The question is simple: for which biaxial strain in the (0001) plane does the volume per atom of Co3GeSnS2 (R-3m) come to 13.915 Å³, within a margin of 0.010 Å³? Calculations with PBEsol in VASP 6.6.1 supply the answer. Only certain settings are open to the calculations here, namely -1.5, -1, -0.5 and 0 %.

Starting at 0 %, we obtain 13.998 Å³. So far the value is too high. Since stretching a crystal usually gives it more volume, the next setting to try is -1 %, which gives 13.820 Å³.

A straight line through the last two runs reaches the target at about -0.47 %. The nearest available setting is -0.5 %, which gives 13.909 Å³. That is within the tolerance, so the search stops here.